The aim is to identify, among 8 crystals of space group Ima2 that contain sulfur, one with a lattice parameter a of 8.23 Å within 0.05 Å, and to this end the candidates are calculated one at a time with PBE in GPAW. The table below lists the candidates together with their mean atomic mass, which is already known.

| candidate | mean atomic mass (u) |
|---|---|
| Ga2TeS | 74.8 |
| Hf2TeS3 | 96.8 |
| Sn2TeS3 | 76.9 |
| CdZnS2 | 60.5 |
| Mg2SeS | 39.9 |
| Ge2TeS3 | 61.5 |
| Sn2SeS3 | 68.8 |
| In2TeS | 97.3 |

Previous results for crystals of space group Ima2 that contain sulfur suggest an opposing trend: where the mean atomic mass is higher, the lattice parameter a is mostly smaller, and the search draws on this. The search opens with Hf2TeS3, for which the lattice parameter a comes to 7.70 Å. The result lies below the target, so the next candidate should have a lower mean atomic mass. This is Sn2TeS3, whose mean atomic mass is 76.9 u, and it yields 7.89 Å. Drawing a straight line through the two most recent results places the target near a mean atomic mass of 41.3 u, so Mg2SeS, the closest of those left at 39.9 u, is calculated next and yields 8.26 Å. The search therefore ends with this crystal, which matches the target of 8.23 Å after three runs.